For Li4AlGa3O8 (P1), the mean nearest-neighbour distance depends on biaxial strain in the (001) plane. Which value gives 1.860 Å, within 0.001 Å? r2SCAN calculations in VASP 6.6.1 decide. The choice of settings is fixed. Calculations can be done at -2.4, -1.2, 0, +1.2 and +2.4 %, and at no other values.

At 0 %, the first run gives 1.853 Å. We know that stretching a crystal usually moves its atoms apart. The current value is too low. This points to +2.4 % as the next setting. The result is 1.860 Å. The result matches 1.860 Å within the tolerance. We stop here.